This section seeks the share of Th replaced by Sc that brings the lattice parameter a of Th (fcc) to 4.94 Å within 0.02 Å, using a series of r2SCAN+rVV10 calculations in VASP. The set of settings at which calculations were possible is limited to 0, 25, 75 and 100 %.

The search begins at 0 %, where the value obtained is 5.02 Å. A value that is too high at an extreme setting leaves only one direction open. Accordingly, 75 % was examined next, and it gave 4.72 Å. On a linear estimate from the last two points, the target should be reached at roughly 20 %. At 25 %, the nearest setting available, the calculation gives 4.95 Å. This value meets the target of 4.94 Å within the tolerance, so no further runs are required.